For Al7GaSb4As4 (Cm), the question is which biaxial strain in the (100) plane brings the density to 3.964 g/cm³ within 0.010 g/cm³. Calculations with PET-MAD-S 1.6 in UPET 0.3.1 were used to find out. In practice, runs were possible at the following settings and no others: -1.5, 0, +1.5 and +3 %.

The search began with a run at 0 %, giving 4.162 g/cm³. It is known that stretching a crystal usually lowers its density. As the result up to this point was too high, this pointed towards +3 %, which gave 3.971 g/cm³. The run at +3 % gives 3.971 g/cm³, close enough to 3.964 g/cm³, and the search stopped here after two runs.